Matching a target minimum direct gap within crystals that contain bismuth

The search covers 12 crystals that contain bismuth. The goal is a minimum direct gap of 1.346 eV within 0.100 eV, calculated for each candidate in turn with r2SCAN in the unnamed code.

The table below lists the volume per atom of each candidate, taken from earlier calculations.

```
candidate,volume per atom (Å³)
CuBiO2 (R-3m),17.2
Bi2Se3 (Pnma),29.7
KMgBi (P4/nmm),33.7
ScBiO3 (Pnma),13.1
NbBiO4 (I4_1/a),13.4
Ca2NbBiO6 (Amm2),21.0
KBiS2 (R-3m),27.3
TaBiO4 (Cmmm),14.2
BiPSe4 (Cmcm),31.2
Sr2Ca2BiSbO (I4mm),28.2
RbMgBi (P4/nmm),36.0
AgBiO2 (P6_3/mmc),18.4
```

The choice follows a trend from earlier results for crystals that contain bismuth. Where the volume per atom is larger, the minimum direct gap is mostly smaller.

NbBiO4 comes first, with a minimum direct gap of 3.461 eV.

Too high, so you choose BiPSe4, whose volume per atom is larger at 31.2 Å³. The calculation gives 0.599 eV.

A straight line through the last two results puts the target at a volume per atom of about 26.6 Å³. Of the candidates left, KBiS2 comes nearest with 27.3 Å³, and it gives 2.099 eV.

A straight line through the two latest results reaches the target at a volume per atom of about 29.3 Å³. The best match left is Bi2Se3 (29.7 Å³), and it yields 1.282 eV.

The value is close enough to 1.346 eV, so this crystal is the answer.